We search 9 crystals of four elements for a formation energy of -0.6789 eV/atom, within 0.0300 eV/atom, calculating one candidate after another with PBE in VASP 6.6.1. Earlier calculations provide the mean nearest-neighbour distance for every candidate, listed in the following table.

```
candidate,mean nearest-neighbour distance (Å)
Ga2B3As2N3 (Cm),1.75
Al4Sb2AsP (Cm),2.50
K2Ba3SrCa2 (R3m),4.20
TiNiSi2Ge2 (F222),2.61
SrAg4TeC (R3m),2.62
FeCuPt2O4 (C2/m),1.95
TiSiSnO6 (P1),1.73
NaLi4Tl3S4 (P-43m),2.84
NaCrTeS4 (P2/m),2.53
```

Earlier results for crystals of four elements show that those with a larger mean nearest-neighbour distance mostly have a higher formation energy. We use this to choose the next candidate.

For K2Ba3SrCa2, the first candidate, the formation energy is 0.1167 eV/atom. Above the target, so a smaller mean nearest-neighbour distance is next: NaLi4Tl3S4 with 2.84 Å. Result: -0.6688 eV/atom. That matches the target -0.6789 eV/atom within the tolerance, so this is the crystal we wanted.